## Screening crystals of space group Cmcm for a given linear thermal expansion coefficient at 300 K

We search 13 crystals of space group Cmcm for a linear thermal expansion coefficient at 300 K of 18.47 ×10⁻⁶/K, within 1.00 ×10⁻⁶/K. Each candidate is calculated in turn with PBEsol in VASP 6.6.1.

The table below gives the Debye temperature of every candidate. These values come from earlier calculations.

```
candidate,elastic Debye temperature (K)
NbSi,528.63
CdSO4,354.45
AlMoB,704.89
MgSO4,614.16
ZrNi,285.21
InCl,150.56
NbB,772.19
VGaO4,529.50
VAlO4,656.41
SrSn,215.84
SrPb,162.92
InBr,144.78
ZrPt,270.98
```

Among crystals of space group Cmcm, earlier results link a higher Debye temperature to a smaller linear thermal expansion coefficient at 300 K in most cases. This guides the search.

1. The first candidate is NbB. Its linear thermal expansion coefficient at 300 K comes out at 4.74 ×10⁻⁶/K.
2. Too low. The next candidate should have a lower Debye temperature. VGaO4, at 529.50 K, gives 6.41 ×10⁻⁶/K.
3. The value falls short of the target. A lower Debye temperature is called for. CdSO4 has 354.45 K and gives 6.84 ×10⁻⁶/K.
4. Since the result is too low, SrPb comes next. Its Debye temperature of 162.92 K is lower. The calculation gives 18.04 ×10⁻⁶/K.

The crystal matches the target within the tolerance. The search ends.